### Determination of the pressure at which Ti2Cd2P3Cl3 (C2/m) attains a target mean nearest-neighbour distance

For Ti2Cd2P3Cl3 (C2/m), the pressure giving a mean nearest-neighbour distance of 2.446 Å, with a tolerance of 0.002 Å, was searched for. The calculations were carried out at the PET-OMat-S+D3(BJ) level using UPET. No runs can be carried out except at 0, 1.5, 3, 4.5 and 6 GPa.

The first run, at 0 GPa, gave 2.481 Å. A value that is too high has been obtained up to this point. Since pressure usually brings the atoms closer together, the setting 3 GPa is selected next, and the result is 2.461 Å. Although the change was in the right direction, it was insufficient. A run at 6 GPa, further on, yielded 2.445 Å. The tolerance is met, and the search is concluded with three runs in total.